### A wanted formation energy among crystals that contain zirconium: search notes

Question: which of the 12 crystals that contain zirconium has a formation energy of -0.416 eV/atom, within 0.070 eV/atom? I calculate the formation energy with PBEsol in VASP 6.6.1, one candidate at a time.

The candidates with their known mean atomic mass:

\begin{tabular}{lr}
\hline
candidate & mean atomic mass (u) \\
\hline
ZrCdBi2 (R-3m) & 155.40 \\
Zr3HfSe8 (Cmmm) & 90.33 \\
ScZrGaAu (F-43m) & 100.72 \\
ZrPdSi (Pnma) & 75.24 \\
ZrHfV2Re2 (Pmma) & 124.00 \\
ZrMoSi2 (R-3m) & 60.84 \\
ZrHf4N5 (Immm) & 87.52 \\
ZrHfTi3N5 (Imm2) & 48.34 \\
ZrInAgTe3 (P2\_1/m) & 116.12 \\
Zr4NbN5 (R-3m) & 52.78 \\
ZrSiCN (P4/mmm) & 36.33 \\
MgSc2ZrO6 (P2\_1/c) & 30.14 \\
\hline
\end{tabular}

My choice follows earlier results for crystals that contain zirconium, in which a higher mean atomic mass mostly came with a higher formation energy. I start with Zr3HfSe8: -1.025 eV/atom. Below target, so I go to ZrInAgTe3, with a higher mean atomic mass of 116.12 u, and get -0.504 eV/atom. The linear estimate from the last two results is a mean atomic mass of roughly 120.48 u. The closest remaining candidate is ZrHfV2Re2, at 124.00 u. Result: -0.391 eV/atom. This crystal meets the target of -0.416 eV/atom, and the search is over.